Among 12 sheets that contain hafnium, one with an ionisation energy of 5.442 eV, within 0.040 eV, is to be found. Candidates are calculated one at a time with PBE+D3(BJ) in GPAW.

Values of band gap from earlier calculations are given for each candidate in the table below.

```
candidate	form	band gap (eV)
HfPtS4	single layer	0.8
Hf4TiS10	single layer	0.6
Zr2HfSe6	2 layers	0.3
ZrHfSe2S2	3 layers	0.5
ZrHf2SeS5	2 layers	0.8
Hf4Se3S5	3 layers	0.7
ZrHf2Se6	3 layers	0.3
Hf4Se5S3	2 layers	0.5
ZrHf3N4Cl4	single layer	2.2
Zr2HfS6	2 layers	1.0
HfS2	5 layers	1.0
ZrHf2Ti2S10	2 layers	0.5
```

Among sheets that contain hafnium, a larger band gap has mostly gone with a higher ionisation energy in earlier results. The choice is guided by this.

For HfS2, taken first, the ionisation energy is 6.246 eV. Above target, so the next candidate has a smaller band gap: Zr2HfSe6 at 0.3 eV, giving 5.478 eV. The target of 5.442 eV is met by this crystal. The search is complete after two runs.